Goal: a mean nearest-neighbour distance of 2.171 Å for HfTiN2 (P4/mmm), within 0.001 Å, by adjusting the pressure. All runs use PBEsol in VASP. Only the following settings can be used for a run: 0, 2, 4 and 6 GPa.

The run at 0 GPa comes first and gives 2.181 Å. So far the result has been too high. Pressure usually brings the atoms closer together, which is why I chose 2 GPa for the next run. The result was 2.176 Å. From the last two runs, a linear estimate gives roughly 4.0 GPa. I use 4 GPa, as close as the settings allow, and get 2.172 Å. The value is within the tolerance, which completes the search in three runs.